Which of 8 films with (100) faces that contain arsenic has an electron affinity of 1.902 eV, within 0.030 eV? The electron affinity is calculated for one candidate at a time, with LDA in GPAW 26.7.0.

The mean nearest-neighbour distance of every candidate is known from earlier calculations. Here they are.

| candidate | crystal structure | film | mean nearest-neighbour distance (Å) |
|---|---|---|---|
| Ga3Sb2As(100) | I-4m2 | 8.4 Å | 2.52 |
| K2NiAs2(100) | Cmcm | 6.4 Å | 2.60 |
| AlIn2SbAs2(100) | Imm2 | 6.4 Å | 2.56 |
| CuAsS(100) | Pnma | 5.6 Å | 2.20 |
| Ga2InAs3(100) | Imm2 | 6.1 Å | 2.46 |
| In3As2P(100) | C2 | 18.9 Å | 2.55 |
| In3SbAsP(100) | Imm2 | 8.6 Å | 2.58 |
| Al3As2P(100) | I-4m2 | 9.9 Å | 2.38 |

The choice is guided by earlier results. In films with (100) faces that contain arsenic, a larger mean nearest-neighbour distance mostly comes with a smaller electron affinity.

The first candidate is Al3As2P(100). Its electron affinity comes out at 4.843 eV. The value is above the target. Next is K2NiAs2(100), with a larger mean nearest-neighbour distance of 2.60 Å. It gives 1.923 eV. The result matches 1.902 eV within the tolerance. The search among the crystals stops here.